Selecting from films that contain arsenic by electron affinity

The search covers 9 films that contain arsenic and seeks an electron affinity of 4.415 eV, within 0.040 eV, using vdW-DF-cx in SIESTA for one candidate after another. The calculations use crystal structures relaxed beforehand with another method, PBEsol.

The following table gives the band gap of each candidate from earlier calculations.

```
candidate           crystal structure    film  band gap (eV)
GaIn3As4(010)                      Cm  10.6 Å          0.835
Al2Ga3SbAs4(11-20)                R3m   8.2 Å          0.947
Ga4SbAs3(010)                      Cm   6.1 Å          0.713
Ga2BiAs(11-20)                    R3m   4.2 Å          1.160
Al2AsP(11-20)                     R3m   7.9 Å          1.225
AlIn4As3P2(100)                 I-4m2   8.4 Å          1.178
Ga3AsPN(010)                       Cm   3.7 Å          2.064
Al3As2P(11-20)                   P3m1   5.9 Å          0.269
Ga3AsP2(100)                   Cmc2_1  17.5 Å          1.268
```

For films that contain arsenic, earlier results link a larger band gap to a smaller electron affinity in most cases. The choice of the next candidate follows this trend.

1. GaIn3As4(010) comes first and gives 3.996 eV.
2. Too low. A candidate with a smaller band gap follows, namely Al3As2P(11-20) at 0.269 eV, and yields 5.027 eV.
3. The last two results, joined by a straight line, point to a band gap of about 0.605 eV. Ga4SbAs3(010) (0.713 eV) lies nearest and gives 4.401 eV.

This crystal is the one the search looks for, so the search stops here.